# Selection from films that contain molybdenum by work function

Among 8 films that contain molybdenum, a crystal with a work function of 4.83 eV, within 0.04 eV, was sought. The work function was calculated for one candidate at a time with rev-vdW-DF2 in CP2K 2026.2.

The table below lists the mean nearest-neighbour distance of each candidate as known from earlier calculations.

| candidate | crystal structure | film | mean nearest-neighbour distance (Å) |
|---|---|---|---|
| WMo2(001) | Fmmm | 13.4 Å | 2.6863 |
| MoN(11-20) | WC type | 8.5 Å | 2.1307 |
| AlMoSi(001) | – | 8 Å, Al at the surface | 2.6013 |
| Nb2Mo3(100) | C2/m | 6.5 Å | 2.6287 |
| MoSi2(001) | – | 8 Å, Si at the surface | 2.5723 |
| MoSiAs(001) | – | 8 Å, As at the surface | 2.6353 |
| WMo(010) | Cmmm | 11.1 Å | 2.6810 |
| MoSiGe(001) | – | 8 Å, Ge at the surface | 2.6186 |

Within films that contain molybdenum, earlier results link a larger mean nearest-neighbour distance to a larger work function in most cases. The candidates were chosen on this basis.

The search starts with AlMoSi(001), which gives 3.59 eV. Too low. Moving to a larger mean nearest-neighbour distance, the next candidate is WMo(010) (2.6810 Å), which yields 4.83 eV. This crystal is the one sought, and the search ends after two runs.